For CsOs2O6 (Fd-3m), the volume per atom should come to 14.975 Å³, within 0.010 Å³, and the task is to find the strain along [001] under uniaxial stress that does this. Calculations are made with PBE in CP2K 2026.2. For reference, the settings that can be run are 0, +1, +2 and +3 %. Values in between cannot be computed directly.

I start at +1 %, which gives 14.946 Å³. The value so far is too low. Since stretching a crystal usually gives it more volume, the next run moves to +3 %, which gives 15.090 Å³. With the target between the runs at +1 % and +3 %, the next one is at +2 %, giving 15.017 Å³. The target of 14.975 Å³ sits between the results for +1 % and +2 %, two neighbouring settings, and neither result is close enough. So the search stops here without a match. The closest run is +1 %, which gives 14.946 Å³. A straight line between the two results would cross the target at about +1.4 %.